Searching crystals of three elements for a given volume per atom

Which of these 12 crystals of three elements reaches a volume per atom of 15.3 Å³, within 0.5 Å³? We find out by running PET-OMat-S+D3(BJ) in UPET 0.3.1 on one candidate after another.

The mean atomic mass is already known for every candidate, as listed below.

| candidate | structure | mean atomic mass (u) |
|---|---|---|
| V3B3N8 | Pm | 21.2 |
| W2Se3S | P3m1 | 106.1 |
| AlAgS2 | R-3m | 49.7 |
| TaVO5 | P-1 | 44.6 |
| SrCaO2 | R-3m | 39.9 |
| ScHO2 | Cmc2_1 | 19.5 |
| WMo2Se6 | Cm | 94.4 |
| LuNiSb | half-Heusler | 118.5 |
| HfSeS | Cm | 96.5 |
| Zn2SeS | P-4m2 | 60.4 |
| Ba4Bi2O | I4/mmm | 140.5 |
| GaCuSe2 | I-42d | 72.8 |

Among crystals of three elements, a higher mean atomic mass mostly goes with a larger volume per atom, according to earlier results. That helps us pick the next candidate.

Our first calculation, for WMo2Se6, gives 19.8 Å³.

The value is too high. Going to a lower mean atomic mass, the next candidate is GaCuSe2 at 72.8 u, giving 21.7 Å³.

The result for GaCuSe2 moved away from the target, against the rule of thumb, so the mean atomic mass is not all that counts. We carry on with the search. Since the result is above the target, we pick SrCaO2, with a lower mean atomic mass of 39.9 u. Result: 15.4 Å³.

This is the crystal we were looking for, found after three runs.